I ask at which pressure the volume per atom of GaN (zinc blende) reaches 11.04 Å³, within 0.02 Å³, and answer it with PBEsol calculations in VASP 6.6.1. The available settings are limited to 0, 2, 4, 6 and 8 GPa. No other settings can be run.

A first calculation at 0 GPa yields 11.36 Å³.

So far the result is too high. It is known that pressure lowers the volume per atom. This points me to 2 GPa, and that run gives 11.25 Å³.

From the last two runs, a straight line points to about 5.8 GPa. At 6 GPa, the nearest available setting, the result is 11.03 Å³.

This meets the target of 11.04 Å³ within the tolerance, so no further run is needed.

The following table collects the runs I have described, kept in the order I ran them.

| pressure (GPa) | volume per atom (Å³) |
|---|---|
| 0 | 11.36 |
| 2 | 11.25 |
| 6 | 11.03 |